**Which strain along [100] under uniaxial stress brings the volume per atom of Zr2NbWC4 (C2/m) to a set value**

We look for the strain along [100] under uniaxial stress that brings the volume per atom of Zr2NbWC4 (C2/m) to 11.668 Å³, allowing a deviation of 0.010 Å³. The runs are PBEsol calculations carried out in VASP. Here the available settings are -2.4, -1.2, 0, +1.2 and +2.4 %, and results exist for no others.

A first calculation at 0 % yields 11.526 Å³. As the value we have is too low, we use the fact that stretching a crystal usually gives it more volume to decide where to go next. This points to +2.4 %, for which the calculation gives 11.666 Å³. That is close enough to the target, and the search is complete after two runs.